For KLaO2 (R-3m), the biaxial strain in the (10-10) plane giving a mean nearest-neighbour distance of 2.5464 Å within 0.0006 Å is located with PET-OMat-S+D3(BJ) calculations in UPET. Calculations can be carried out only at 0, +1.2, +2.4 and +3.6 %.

Starting at 0 %, the result is 2.5535 Å. With the end of the range already tried and found too high, the remaining settings all lay on one side. Of these, +1.2 % was chosen next. It gave 2.5506 Å. The linear estimate based on the last two runs is +2.9 %. Taking the nearest available setting, +2.4 %, yields 2.5465 Å. Since the target is reached within the tolerance, the search is complete.